The target is a density of states near the Fermi level of 1.49 states/eV per atom, within 0.04 states/eV per atom, among 11 films with (100) faces that contain niobium. Each candidate is calculated separately with PBEsol in VASP 6.6.1.

The table lists the mean nearest-neighbour distance of each candidate from earlier calculations.

```json
[
  {"candidate": "NbAl2Ru(100)", "crystal structure": "I-4m2", "film": "5.9 Å", "mean nearest-neighbour distance (Å)": 2.6329},
  {"candidate": "Hf2TiNbSi4(100)", "crystal structure": "–", "film": "7 Å, Nb at the surface", "mean nearest-neighbour distance (Å)": 2.4829},
  {"candidate": "Nb2WMo2(100)", "crystal structure": "C2/m", "film": "13.0 Å", "mean nearest-neighbour distance (Å)": 2.6574},
  {"candidate": "NbNi3(100)", "crystal structure": "Pmmn", "film": "6.3 Å", "mean nearest-neighbour distance (Å)": 2.4803},
  {"candidate": "Ti3Nb(100)", "crystal structure": "I4/mmm", "film": "3.9 Å", "mean nearest-neighbour distance (Å)": 2.6447},
  {"candidate": "NbVS4(100)", "crystal structure": "Cmmm", "film": "16.4 Å", "mean nearest-neighbour distance (Å)": 2.3166},
  {"candidate": "Nb3V(100)", "crystal structure": "Pmma", "film": "6.4 Å", "mean nearest-neighbour distance (Å)": 2.5838},
  {"candidate": "Ta2NbC3(100)", "crystal structure": "C2/m", "film": "20.0 Å", "mean nearest-neighbour distance (Å)": 2.1783},
  {"candidate": "NbWMoSi6(100)", "crystal structure": "Fmm2", "film": "9.1 Å", "mean nearest-neighbour distance (Å)": 2.5581},
  {"candidate": "NbWSi4(100)", "crystal structure": "–", "film": "8 Å, Si at the surface", "mean nearest-neighbour distance (Å)": 2.5487},
  {"candidate": "TiNbNi2Si4(100)", "crystal structure": "–", "film": "8 Å, Nb at the surface", "mean nearest-neighbour distance (Å)": 2.3808}
]
```

In earlier results for films with (100) faces that contain niobium, mean nearest-neighbour distance and density of states near the Fermi level mostly rise together, a larger mean nearest-neighbour distance coming with a higher density of states near the Fermi level. The next candidate is chosen accordingly. Calculated first, NbNi3(100) gives 0.50 states/eV per atom. Too low. Moving to a larger mean nearest-neighbour distance, the next candidate is Ti3Nb(100) (2.6447 Å), which yields 1.48 states/eV per atom. That meets the target of 1.49 states/eV per atom, and the search stops after two runs.